Here I determine, with PBEsol calculations in SIESTA, the pressure at which LaCu2 (P6/mmm) has a Fermi velocity of 5.46 ×10⁵ m/s within 0.01 ×10⁵ m/s. The available settings are 0, 1.5, 3, 4.5 and 6 GPa, and I have no runs between them.

The run at 0 GPa comes first and gives 5.57 ×10⁵ m/s. At the extreme setting used first, the computed value is too high. The remaining settings lie on a single side, and 3 GPa is taken next. It gives 5.54 ×10⁵ m/s. I move further in the same direction to 4.5 GPa, since the last step was not enough. This gives 5.50 ×10⁵ m/s. Drawing a straight line through the last two results, I expect the target at about 6.0 GPa. At 6 GPa, the nearest setting, I get 5.46 ×10⁵ m/s. It meets the target of 5.46 ×10⁵ m/s within the tolerance, so I made no further runs.